This section determines the pressure required for CdO (CsCl type) to reach a mean nearest-neighbour distance of 2.48 Å within 0.01 Å. All runs were performed in VASP 6.6.1 at the r2SCAN level. Calculations are available only at 0, 3, 6 and 12 GPa.

Starting at 0 GPa gave 2.51 Å. Because pressure usually brings the atoms closer together, a result that is too high indicates on which side the next setting lies. 3 GPa was therefore run, giving 2.50 Å. The step was too small. A run further along, at 6 GPa, resulted in 2.48 Å. This lies within the tolerance, and the search was completed.